A band gap of 0.804 eV, within 0.020 eV, was sought for AlGa6As4P3 (R3m) by varying the biaxial strain in the (0001) plane. All runs were performed with PBEsol in Quantum ESPRESSO. Calculations can be performed only at the following settings: -1, 0, +1 and +2 %.

The calculation at 0 %, the first of the series, gave 0.928 eV. The result exceeds the target. Since one run cannot indicate the direction, a further run was made at +1 %, which yielded 0.816 eV. At +1 %, the result of 0.816 eV satisfies the target of 0.804 eV, so that two runs sufficed.